# Finding the biaxial strain in the (0001) plane that gives InAu (P3m1) a chosen density

This page records a search for the biaxial strain in the (0001) plane at which the density of InAu (P3m1) comes to 11.291 g/cm³, with a tolerance of 0.020 g/cm³. All runs use PBE in VASP. Only the settings -3, -2, -1 and 0 % are available for runs.

The search begins with a run at 0 %, giving 11.168 g/cm³. As stretching a crystal usually lowers its density, and the result so far is too low, −1 % is tried next. It yields 11.282 g/cm³. This meets the target of 11.291 g/cm³ within the tolerance, so no further runs are needed.